Goal: a density of 4.842 g/cm³ for Al2Ga2AsN3 (P3m1), within 0.005 g/cm³, by choice of strain along [11-20] under uniaxial stress. The runs are done with PBE+D4 in CP2K 2026.2. The calculations can be set up for the following settings and no others: -2, -1, 0, +1 and +2 %.

The search begins at 0 %, with a result of 4.869 g/cm³. It is known that stretching a crystal usually lowers its density. The value so far is too high, so the next run uses +1 %, with a result of 4.844 g/cm³. The result lies within the tolerance, and the target of 4.842 g/cm³ is met after two runs.